For SrZn2Ge2 (I4/mmm), the goal is a density of 6.101 g/cm³ within 0.007 g/cm³, and the pressure that gives it is sought through r2SCAN calculations in GPAW 26.7.0. The available settings were limited to 0, 0.5, 1 and 1.5 GPa.

The search begins at 0 GPa, with a result of 5.969 g/cm³.

With the value too low, the choice of the next setting follows from the fact that pressure raises the density. It is 0.5 GPa, with a result of 6.015 g/cm³.

Drawing a straight line through the last two results puts the target at about 1.43 GPa. Of the available settings, 1.5 GPa is nearest, and it gives 6.103 g/cm³.

This is within the tolerance, and the search ends after three runs.

The table that follows gives every run in the sequence in which it was carried out.

| pressure (GPa) | density (g/cm³) |
|---|---|
| 0 | 5.969 |
| 0.5 | 6.015 |
| 1.5 | 6.103 |